## A target band gap among crystals of space group R3

Which of 12 crystals of space group R3 has a band gap of 2.9 eV, within 0.2 eV? Calculations with LDA in CP2K, one candidate at a time, can find out. The structures themselves come from an earlier relaxation with PBE.

The mean atomic mass of every candidate is already known and is listed below.

<table>
<tr><th>candidate</th><th>mean atomic mass (u)</th></tr>
<tr><td>ZrTiZn2O6</td><td>36.58</td></tr>
<tr><td>TiFe2BiO6</td><td>46.45</td></tr>
<tr><td>ScIn3O6</td><td>48.54</td></tr>
<tr><td>Sc2AlGaO6</td><td>28.26</td></tr>
<tr><td>Mn2BiSbO6</td><td>53.66</td></tr>
<tr><td>Si3Ge3N8</td><td>29.59</td></tr>
<tr><td>FeCu3Si4</td><td>44.85</td></tr>
<tr><td>Cd2GeSnO6</td><td>51.22</td></tr>
<tr><td>ScGa3O6</td><td>35.01</td></tr>
<tr><td>GaFeSbAsO6</td><td>41.82</td></tr>
<tr><td>ScAl3O6</td><td>22.19</td></tr>
<tr><td>Mn3CoSi4</td><td>42.01</td></tr>
</table>

Earlier results for crystals of space group R3 show that those with a higher mean atomic mass mostly have a smaller band gap, which helps guide the choice. First up is FeCu3Si4, with a result of 0.0 eV. To bring the value up, a crystal with a lower mean atomic mass is chosen: Si3Ge3N8, at 29.59 u. It gives 2.9 eV. This crystal fits, and the search ends here.